At which pressure does the mean nearest-neighbour distance of TaMo3N4 (R-3m) come to 2.1612 Å, within a tolerance of 0.0010 Å? Calculations with PBE, carried out in VASP, are used to answer this. Runs were possible at 0, 3, 6 and 12 GPa only, and the discussion below is confined to these settings.

The search begins at 0 GPa, where the result is 2.1742 Å.

At 6 GPa, the calculation gives 2.1618 Å. This setting was selected because the preceding value was too high and because pressure usually brings the atoms closer together. This is sufficiently close to the target value of 2.1612 Å, and the search ends here.